The gap between filled and empty levels of AlN (zinc blende) should come to 5.72 eV, give or take 0.30 eV. We vary the share of Al replaced by Co and compute the gap between filled and empty levels with DD-RSH-CAM in VASP 6.6.1. The structures were relaxed beforehand with r2SCAN. The available settings are 0, 3.7, 6.25 and 12.5 %. No other settings can be run.

The first run, at 3.7 %, gives 4.06 eV. The result is below the target. A single run cannot tell the direction, so the next one is at 6.25 %. It gives 2.95 eV.

That moved away from the target. The next run is on the other side, at 0 %. It gives 5.60 eV. The target is met at 0 %, with 5.60 eV, after three runs.